The biaxial strain in the (001) plane is sought at which LaH2 (fluorite) has a strain normal to the plane of 0.9 % within 0.1 %. Each run is a PET-MAD-S 1.6 calculation in UPET. Runs can be performed at -1, -0.5, +0.5 and +1 % and at no other setting.

First run: +1 %, with −0.7 %. With the value too low and given that a crystal that is stretched in a plane usually gets thinner across it, the next run uses −0.5 %. It gives 0.4 %. A straight line through the last two runs reaches the target at about −1.18 %. The nearest available setting, −1 %, gives 0.9 %. The result is within the tolerance, so the search stops here, after three runs.